## Adjusting strain along [0001] under uniaxial stress to set the volume per atom of Ba2MnSnO6 (P-3m1)

The aim was a volume per atom of 15.58 Å³ for Ba2MnSnO6 (P-3m1), with a tolerance of 0.01 Å³, reached by varying the strain along [0001] under uniaxial stress. All runs were done in MACE at the MACE-MPA-0 level. Runs were available for -1, -0.5, 0, +0.5 and +1 %, and only for these.

The first run, at 0 %, gave 15.69 Å³. -0.5 % was run next and gave 15.63 Å³. It lay on the side indicated by physics, since stretching a crystal usually gives it more volume and the value so far had been too high. The straight line through the last two points crossed the target at about -0.92 %. At -1 %, the nearest setting, the result was 15.57 Å³. Since this met the target within the tolerance, the search was complete after three runs.